We search among 9 sheets that contain cadmium for one with an electron affinity of 3.311 eV within 0.050 eV, computing one candidate after the other with HSE06@PBE in GPAW 26.7.0. A relaxation with PBE+D3(BJ) provides the crystal structures used here. Earlier calculations give the band gap of each candidate, as the following table lists.

| candidate | form | band gap (eV) |
|---|---|---|
| CdBiClO2 | single layer | 4.261 |
| CaCdH4O4 | 3 layers | 4.334 |
| CdHgBr4 | single layer | 3.313 |
| In2Cd2O5 | single layer | 1.915 |
| Cd2HgCl6 | 2 layers | 4.034 |
| ZnCdBr4 | 2 layers | 4.207 |
| CdI2 | turned 180°, I over a deeper I | 3.153 |
| CdGeI4 | 3 layers | 2.590 |
| ZnCd3Se4 | 3 layers | 1.905 |

For sheets that contain cadmium, earlier results link a larger band gap mostly to a smaller electron affinity. We pick candidates with this in mind. Cd2HgCl6 comes first. Its electron affinity is 4.586 eV. That is too high, so we take a crystal with a larger band gap: CaCdH4O4, with 4.334 eV. It gives 1.553 eV. A linear estimate from the last two results suggests a band gap of roughly 4.160 eV. The closest remaining candidate is ZnCdBr4 (4.207 eV), which yields 3.622 eV. We need a larger band gap and take CdBiClO2, with 4.261 eV. It returns 3.529 eV. The results so far and the search rule put the band gap of the wanted crystal between 4.261 eV and 4.334 eV. No untried candidate falls in that range, so the search ends without a match. The closest result belongs to CdBiClO2, with 3.529 eV.